**Tuning the band gap of Cu3N (Pm-3m) through the uniaxial strain along x**

The question here is at which uniaxial strain along x the band gap of Cu3N (Pm-3m) comes to 0.31 eV, to within 0.01 eV. Calculations with PBE in the unnamed code are used to find it. Only the following settings can be computed: 0, +2.2, +3.31 and +5.89 %.

We start with 0 % and obtain 0.22 eV. Since the first run sat at an extreme setting and gave too low a value, only one direction is left to search. The next run used +3.31 %. It gave 0.32 eV. This is within the tolerance, so the search ends here. To hit 0.31 eV exactly, interpolation between the runs suggests a setting of about +2.98 %.